The question here is at which biaxial strain in its plane the ionisation energy of HfSn3S8 (single layer) reaches 7.208 eV, within 0.010 eV. It is answered with r2SCAN calculations in VASP. Structural relaxation was done separately, with PBEsol, prior to the calculations reported here. For this question the available runs cover -1, 0, +1 and +2 % only.

Starting at 0 %, the calculation gives 7.082 eV.

The value lies below the target. With only one point it is unclear in which direction to move, so the next run is at +2 %. It gives 7.201 eV.

With this the result falls inside the tolerance, so no further runs are needed.